**A search among crystals that contain bismuth for a given band gap**

Among 12 crystals that contain bismuth, one with a band gap of 0.794 eV (tolerance 0.060 eV) is sought. Candidates are calculated one after the other with PBE in FLEUR MaX-R8.1.

For all candidates, the mean atomic mass is known in advance. The values are as follows.

\begin{tabular}{lr}
\hline
candidate & mean atomic mass (u) \\
\hline
PdBi2 (I4/mmm) & 174.79 \\
TlBiSeO (P4/mmm) & 127.08 \\
SrMg2Bi2 (P-3m1) & 110.84 \\
TlBiTe2 (R-3m) & 167.14 \\
NaSr3BiO6 (R-3c) & 53.71 \\
AlGaBi2 (P4/mmm) & 128.67 \\
Ca4Bi2O (I4/mmm) & 84.90 \\
KBiS2 (R-3m) & 78.05 \\
LiBiTe2 (R-3m) & 117.78 \\
Mg2Bi (I4/mmm) & 85.86 \\
ScAlBi2O6 (P4/mmm) & 58.59 \\
NaBiO2 (P4mm) & 65.99 \\
\hline
\end{tabular}

Since earlier results for crystals that contain bismuth show that a higher mean atomic mass mostly goes with a smaller band gap, the mean atomic mass serves as a guide in this search.

We start with Mg2Bi, which gives 0.000 eV. The result lies below the target. We therefore move to a lower mean atomic mass and calculate NaSr3BiO6 (53.71 u), which yields 1.827 eV. A straight line through the last two results places the target at a mean atomic mass of about 71.89 u. The closest remaining candidate is NaBiO2 (65.99 u), which gives 1.234 eV. Following a straight line through the last two results, the target should lie near a mean atomic mass of 75.10 u. The closest remaining candidate, KBiS2 at 78.05 u, gives 1.445 eV. This does not follow the rule of thumb: KBiS2 takes the result away from the target. Other factors besides the mean atomic mass play a part, and the search goes on. To bring the value down, we go to a higher mean atomic mass. The candidate Ca4Bi2O, at 84.90 u, gives 0.824 eV. This is the crystal that was looked for, so the search ends here.